# Band gap among crystals of space group Pm

The task is to find, among 11 crystals of space group Pm, one with a band gap of 3.498 eV, within 0.100 eV. Candidates are calculated one by one with r2SCAN in VASP. These calculations start from structures already relaxed with PBEsol.

Each candidate's mean atomic mass is already available. The table shows it:

```
candidate      mean atomic mass (u)
Ti2SnPb3O9                     65.3
Mg4Se3S                        45.8
Mg2In2HgBi                    114.6
GeSn2Pb4C                     143.9
GaInAsP                        72.6
HfTa3Si4                      104.2
Li4H8IBr2ClO4                  21.1
ZrSi5N8                        24.6
Ga3InSbAs2P                    78.3
Ti7NiSi8                       38.7
BaSrTe2O6                      57.6
```

Earlier work on crystals of space group Pm links mean atomic mass to band gap. A higher mean atomic mass mostly comes with a smaller band gap. The choice of candidates follows this.

The first candidate is Ti2SnPb3O9. Its band gap comes out at 2.538 eV.

The result is below the target, so we pick a crystal with a lower mean atomic mass. This is Mg4Se3S, with 45.8 u. It yields 3.484 eV.

This crystal meets the target. No further candidates are needed.